Looking through crystals of four elements for a given shear modulus

The goal is a shear modulus of 25 GPa, with a tolerance of 3 GPa, among 13 crystals of four elements. We work through them one by one with MACE-MPA-0 calculations in MACE. So before starting, here is the volume per atom of each candidate, as found in earlier calculations.

| candidate | volume per atom (Å³) |
|---|---|
| Zr2HfTaN4 (P-6m2) | 11.63 |
| Ba3ZnP2O (P4/mmm) | 31.12 |
| EuLu3Cd2Hg2 (P-4m2) | 25.66 |
| Al4As2PN (Cm) | 18.81 |
| Zr2NbCN2 (Pm) | 12.87 |
| Li2CdSiTe4 (I-4) | 31.71 |
| CoCuAgIr (P3m1) | 14.09 |
| YScSi2O7 (C2) | 12.53 |
| Hf4Zn3SnO12 (Im-3) | 12.17 |
| GaInSbAs (R3m) | 30.18 |
| Ga2In2Sb3P (R3m) | 30.74 |
| LiGaAgPt (F-43m) | 15.52 |
| CuAuSnBi (P3m1) | 22.83 |

The choice is guided by earlier results for crystals of four elements, in which a larger volume per atom mostly came with a lower shear modulus.

So we try Zr2HfTaN4 first, and the shear modulus is 150 GPa.

Since that's too high, we look for a larger volume per atom. For Li2CdSiTe4 the volume per atom is 31.71 Å³, and the result is 10 GPa.

The linear estimate says a volume per atom of about 29.56 Å³. The best match left is GaInSbAs, with 30.18 Å³, and it comes out at 22 GPa.

So this crystal is the match, and the search ends after three runs.